Which of 12 crystals of three elements has a band gap of 1.134 eV, within 0.200 eV? The band gap is calculated for one candidate at a time, with HSE06@PBE in GPAW 26.7.0. The structures used here were obtained beforehand by relaxation with r2SCAN+D3(BJ). Known values of the mean atomic mass for the candidates are given in the following table.

| candidate | structure | mean atomic mass (u) |
|---|---|---|
| AlBN2 | Pmm2 | 16 |
| Zr3Se2S4 | P-1 | 62 |
| Bi3SbTe6 | Pm | 151 |
| BaPbF4 | P4/nmm | 70 |
| AlB7N8 | Fmm2 | 13 |
| W5Se4S6 | Cm | 95 |
| Sn2SeS3 | P-1 | 69 |
| MoSeS | P-6m2 | 69 |
| As2TeS2 | I4_1md | 68 |
| TeSeO6 | C2 | 38 |
| H2SO3 | P1 | 14 |
| ZrHf3Se8 | P2/m | 105 |

The choice was guided by earlier results for crystals of three elements, in which the band gap is mostly smaller where the mean atomic mass is higher.

1. For the first candidate, H2SO3, a value of 6.968 eV is found.
2. With the result too high, Bi3SbTe6 is taken next, as its mean atomic mass of 151 u is higher. It gives 0.695 eV.
3. The last value lies below the target. Moving to a lower mean atomic mass, ZrHf3Se8 (105 u) is calculated, and 1.205 eV is obtained.

The target of 1.134 eV is matched within the tolerance by this crystal, and the search was closed after three runs.